Search over strain along [110] under uniaxial stress for a prescribed density in Mo (bcc)

The aim is to find the strain along [110] under uniaxial stress at which the density of Mo (bcc) equals 10.443 g/cm³ to within 0.004 g/cm³. Calculations were performed with PBEsol in the unnamed code. The computed settings are restricted to -1, -0.5, 0, +0.5 and +1 %.

The search starts at 0 %, with a result of 10.402 g/cm³. Because stretching a crystal usually lowers its density and the present value is too low, setting −0.5 % was taken next. It gave 10.422 g/cm³.

A straight line through the last two runs reaches the target at about −1.02 %. The nearest available setting is −1 %, which gives 10.442 g/cm³. This value lies within the tolerance of the target, and the search stops here.